**Finding the pressure that gives H2C4SN (P2_1/c) a chosen band gap**

For H2C4SN (P2_1/c), we look for the pressure that gives a band gap of 3.016 eV, to within 0.040 eV. Each run is an r2SCAN+D3(BJ) calculation in the unnamed code. The choice is restricted to 0, 2, 4 and 6 GPa, since these are the only settings at which a run can be made.

The first run, at 0 GPa, gives 3.089 eV. Starting at an end of the range gave a value that was too high. That leaves a single direction to search in, and the next choice is 2 GPa. It yields 2.897 eV. Here the search cannot succeed. The target of 3.016 eV falls between the results for the adjacent settings 0 GPa and 2 GPa, and neither is within the tolerance. The nearer result belongs to 0 GPa and is 3.089 eV. A straight-line estimate puts the target at about 0.8 GPa.